Using PBEsol in Quantum ESPRESSO, we determine at which biaxial strain in the (0001) plane the in-plane stress of YSc (WC type) comes to 2.27 GPa, within 0.20 GPa. Calculations are available only at the following settings: -2.4, -1.2, +1.2 and +2.4 %.

At -2.4 %, the starting point, the result is -2.55 GPa. The value so far is too low. Since more stretching needs more tensile stress, the next setting to try is -1.2 %, which gives -1.23 GPa. Drawing a straight line through the last two points gives about +2.0 % for the target. The nearest setting we can use is +2.4 %. It gives 2.34 GPa. This is within the tolerance, so the search ends here.

The following table gathers the runs from the text above, kept in the order in which they were done.

```
strain (%),in-plane stress (GPa)
-2.4,-2.55
-1.2,-1.23
2.4,2.34
```